Control of the mean nearest-neighbour distance of FeNi (P4/mmm) by thickness of a film with (101) faces

The target is a mean nearest-neighbour distance of 2.4456 Å ± 0.0030 Å for FeNi (P4/mmm). The required thickness of a film with (101) faces is found from SevenNet-0 runs in SevenNet. The accessible settings are restricted to 4.1, 8.2, 12.3 and 16.5 Å.

The first run, at 16.5 Å, gives 2.4788 Å.

The first run, at an extreme setting, gave a value too high, so only settings on one side remain. 12.3 Å is next and gives 2.4705 Å.

The step went the right way but not far enough, so 4.1 Å follows. It gives 2.4152 Å.

The target falls between 4.1 Å and 12.3 Å. The intermediate setting 8.2 Å gives 2.4455 Å.

This meets the target of 2.4456 Å within tolerance, ending the search after four runs.